Crystals that contain gold: identification of a crystal with a target mean nearest-neighbour distance

This section searches 15 crystals that contain gold for a mean nearest-neighbour distance of 2.49 Å, within 0.02 Å. Calculations are done individually with VASP 6.6.1, using PBE. Known values of the mean atomic mass for all candidates are given in the following table.

| candidate | structure | mean atomic mass (u) |
|---|---|---|
| InAuSeS | R3m | 105.71 |
| Au2AsPO8 | C2 | 52.32 |
| In3Au8Bi | P-6m2 | 177.43 |
| Al5Ga3Au4 | P-43m | 94.33 |
| CuAu3Sn4 | C2/m | 141.16 |
| Cs2NaAuCl6 | I4/mmm | 69.85 |
| Fe2CuAuAs2 | P-4m2 | 87.01 |
| Cu2Ag3Au3 | P-4m2 | 130.20 |
| Cs2ScAuI6 | P4/mmm | 126.91 |
| InCuAu2Sb | P3m1 | 138.81 |
| InAuSn3 | Cc | 133.58 |
| Hf2Au | I4/mmm | 184.65 |
| Rb3AuO2 | R-3c | 80.90 |
| AuPd | P4/mmm | 151.69 |
| Ni3Au2Pd2Pt | Fmm2 | 122.24 |

For crystals that contain gold, earlier results indicate that a higher mean atomic mass mostly goes with a larger mean nearest-neighbour distance. The next candidate is chosen on this basis. For Au2AsPO8, the first candidate, the calculated mean nearest-neighbour distance is 1.71 Å. Since the value is below the target, InCuAu2Sb is chosen next for its higher mean atomic mass of 138.81 u. It yields 2.74 Å. From a straight line through the two most recent results, the target lies at a mean atomic mass of about 117.82 u. The next run is therefore Ni3Au2Pd2Pt (mean atomic mass 122.24 u), giving 2.65 Å. A linear estimate from the last two results gives a mean atomic mass of roughly 92.78 u. The closest remaining candidate is Al5Ga3Au4 (94.33 u), with a result of 2.62 Å. The result exceeds the target. The next candidate has a lower mean atomic mass: Fe2CuAuAs2 (87.01 u), which gives 2.49 Å. This is the required crystal. The search is complete after five runs.